For Ga2O3 (C2/m), the share of Ga replaced by Al is sought at which the density equals 4.8 g/cm³ to within 0.1 g/cm³. The calculations use PET-OMAD-S in UPET. Only the settings 0, 25, 50, 75 and 100 % are available for runs.

At 100 %, the first calculation yields 3.6 g/cm³.
The first value, obtained at the extreme setting, falls short of the target. Only one side is left open, and the next run, with 75 %, gives 4.2 g/cm³.
The last two runs, joined by a straight line, point to about 50 %. At 50 %, the nearest setting available, the result is 4.8 g/cm³.
This is within the tolerance, and the search ends here.